The aim was to find the biaxial strain in the (001) plane that brings the in-plane stress of SiGe2Sn (C2/m) to -2.13 GPa, within 0.20 GPa. The calculations used GFN1-xTB in tblite 0.8.0. No setting other than -2, -1, +1 and +2 % is accessible to the calculations.

We started at +1 % and obtained 1.08 GPa. So far the result is too high. It is known that more stretching needs more tensile stress. The search therefore moves to -2 %. There the value is -2.27 GPa.

This meets the tolerance. In total, the search required two runs. Between the runs, the value of -2.13 GPa would be reached at roughly -1.87 %.